## Screening crystals of two elements for a given band gap

Calculations with HSE06+D3(BJ) in VASP 6.6.1 search 10 crystals of two elements for a band gap of 2.6 eV, within 0.1 eV. One candidate is calculated at a time. Structure relaxation was done earlier, with r2SCAN+D3(BJ). The table below gives the known mean atomic mass of every candidate.

| candidate | structure | mean atomic mass (u) |
|---|---|---|
| BeS | NiAs type | 20.54 |
| PI5 | P4/nmm | 110.91 |
| InTe | R3m | 121.21 |
| NbTe2 | CdI2 type | 116.04 |
| ZrTe3 | P2_1/m | 118.51 |
| InS | R3m | 73.44 |
| HfSe2 | R-3m | 112.14 |
| Se2C | Cmce | 56.65 |
| GaTe | P6_3/mmc | 98.66 |
| SiS2 | P4_2/nmc | 30.74 |

For crystals of two elements, earlier results link a higher mean atomic mass with a smaller band gap in most cases. The choice of the next candidate followed this rule.

InTe is calculated first. Its band gap comes out as 1.0 eV. This is too low. A crystal with a lower mean atomic mass is next. This is Se2C, with a mean atomic mass of 56.65 u. It gives 2.6 eV. The crystal meets the condition. The search took two runs.